This search looked for a crystal among 13 crystals of space group P-3m1 whose minimum direct gap came to 4.1 eV within 0.1 eV, calculating each candidate in turn with LDA in SIESTA. The crystal structures had been relaxed beforehand with PBE. The mean atomic mass was already known for every candidate, as listed below.

```
candidate   mean atomic mass (u)
Sr2H3I                     50.86
Sc2InN3                    41.13
Al2InN3                    35.13
HgSnPb4S6                 111.70
HfAl2PbO6                  53.56
Sr3ZrSn2O9                 49.03
ScAlN2                     24.99
ScBi3O6                    76.79
HgSnPb4Te6                159.47
ScAl3O6                    22.19
Rb2SnF6                    44.85
NaLiCu2Te2                 68.70
BaMg2Sb2                   85.89
```

For crystals of space group P-3m1, earlier results showed that the minimum direct gap was mostly smaller where the mean atomic mass was higher. The search made use of this. The search started with HfAl2PbO6, for which the result was 1.6 eV. A result that low called for a lower mean atomic mass. The next candidate, ScAl3O6, with a mean atomic mass of 22.19 u, gave 4.1 eV. With this result, the crystal that had been sought was found after two runs.